## Finding a target minimum direct gap among crystals that contain indium

Which of 12 crystals that contain indium has a minimum direct gap of 3.1 eV, within 0.1 eV? We calculate the minimum direct gap with PBE in SIESTA, one candidate at a time. The table lists the formation energy of every candidate, taken from earlier calculations.

```
candidate     structure  formation energy (eV/atom)
CsHf2InO6        P4/mmm                     −2.5612
ZnIn2SiO6           R-3                     −1.7616
GaIn2P3              Cc                     −0.2818
KInTe2           I4/mcm                     −0.7530
Sc2GaInO6         P-3m1                     −2.5945
CsInSO             Pmm2                     −1.1442
YScIn2N4             Cm                     −0.9130
Sc3In2N5           R-3m                     −1.1822
GaInO3              R32                     −1.7153
Sc2GaInO6            Cm                     −2.6393
ScAl2InN4          P3m1                     −1.1395
Al5In2Sb2As5        R3m                     −0.3270
```

Among crystals that contain indium, a higher formation energy mostly goes with a smaller minimum direct gap, according to earlier results. This guides our next pick.

First we calculate Al5In2Sb2As5, which gives a minimum direct gap of 0.4 eV. Since the value lies below the target, we move to a lower formation energy and take Sc2GaInO6 (Cm), at −2.6393 eV/atom. It yields 3.1 eV. This is the crystal we are looking for, so the search stops here.